The task is to find a crystal with a volume per atom of 11.305 Å³, within 0.500 Å³, among 10 crystals of space group R-3m. The volume per atom of each candidate is computed separately with r2SCAN in VASP. The table lists the known mean atomic mass of every candidate.

<table>
<tr><th>candidate</th><th>mean atomic mass (u)</th></tr>
<tr><td>SnC</td><td>65.36</td></tr>
<tr><td>Pb2IN</td><td>138.83</td></tr>
<tr><td>ScAl2GeNO</td><td>33.59</td></tr>
<tr><td>LaIr3</td><td>178.89</td></tr>
<tr><td>ScAlCO</td><td>24.99</td></tr>
<tr><td>AlPt</td><td>111.03</td></tr>
<tr><td>RbBiF4</td><td>61.74</td></tr>
<tr><td>Ti5Al2C3</td><td>32.93</td></tr>
<tr><td>Ge2Sn3</td><td>100.28</td></tr>
<tr><td>MgPt</td><td>109.69</td></tr>
</table>

For crystals of space group R-3m, earlier results indicate that the volume per atom is mostly larger where the mean atomic mass is higher. The choice of candidates follows this trend.

For LaIr3, the first candidate, the calculation gives 18.596 Å³. The value exceeds the target, so the choice moves to a lower mean atomic mass. AlPt (111.03 u) gives 14.788 Å³. A straight line through the last two results puts the target at a mean atomic mass of about 48.96 u. Of the remaining candidates, RbBiF4 comes nearest (61.74 u). It gives 18.277 Å³. RbBiF4 does not follow the expected trend, and its result lies further from the target. Factors other than the mean atomic mass play a part. We continue. Since the value is too high, we move to a lower mean atomic mass and calculate Ti5Al2C3 (32.93 u), which yields 13.165 Å³. The result exceeds the target. We therefore choose ScAlCO, whose mean atomic mass is lower (24.99 u), and obtain 11.647 Å³. Since this agrees with the target 11.305 Å³, the crystal sought has been found.